The target is a density of 7.773 g/cm³ (within 0.020 g/cm³) for ZrMoN2 (P-3m1). Calculations with PBE in VASP locate the required biaxial strain in the (11-20) plane. Within this study, simulations are restricted to 0, +1, +2 and +3 %.

The first run, at 0 %, gives 7.989 g/cm³. Because stretching a crystal usually lowers its density, a result that is too high points to +2 % as the next setting. This run gives 7.786 g/cm³. Since this matches the target of 7.773 g/cm³ within the tolerance, no further runs are needed.